VASP calculations with r2SCAN guide the search. The target is a mean nearest-neighbour distance of 1.9175 Å for CaSiO3 (cubic perovskite), within 0.0010 Å. We vary the biaxial strain in the (001) plane. Only a fixed set of settings is available: -2.25, -1.5, -0.75 and 0 %.

The first run, at 0 %, gives 1.9358 Å.
Our current result is too high. Because stretching a crystal usually moves its atoms apart, we choose -1.5 % next. That run gives 1.9170 Å.
That is close enough to 1.9175 Å, and we stop here after two runs.
We interpolate between the runs. Exactly 1.9175 Å comes at about -1.460 %.